Target: a volume per atom of 23.0 Å³ for AgCl (rock salt), within 0.2 Å³. The share of Cl replaced by Br is varied, and each run is calculated with GFN1-xTB in tblite. The available settings are limited to 0, 25, 50, 75 and 100 %.

The first run, at 25 %, gives 22.6 Å³.

The result falls short of the target, but one run cannot show the direction. A second run, at 75 %, yields 24.4 Å³.

The target lies between the results at 25 % and 75 %, so 50 % is tried next. It gives 23.5 Å³.

No available setting reaches the target of 23.0 Å³ within tolerance. The results for the neighbouring settings 25 % and 50 % bracket it, but neither is close enough. The closest is 25 %, with 22.6 Å³, and a straight line between the two results reaches the target at about 36 %.